At what biaxial strain in the (001) plane does the phonon-limited hole mobility at 300 K of GaSb (zinc blende) come to 5878.1 cm²/(V s), within 200.0 cm²/(V s)? This is answered by calculations with PBEsol, carried out in Quantum ESPRESSO. Mobilities combine HSE06 bands (VASP) with GGA electron–phonon couplings (Quantum ESPRESSO). The settings covered by the runs are -3.6, -2.4, -1.2 and 0 %. No other settings can be checked with this data.

The first setting tried is 0 %, and the result is 924.7 cm²/(V s).
The search started at one end of the available settings. That first value is too low, so the remaining candidates all lie on one side, and -1.2 % comes next. Its result is 2024.7 cm²/(V s).
Moving further in the same direction, the run at -3.6 % gives 5768.9 cm²/(V s).
The result is within the tolerance, so the search stops here.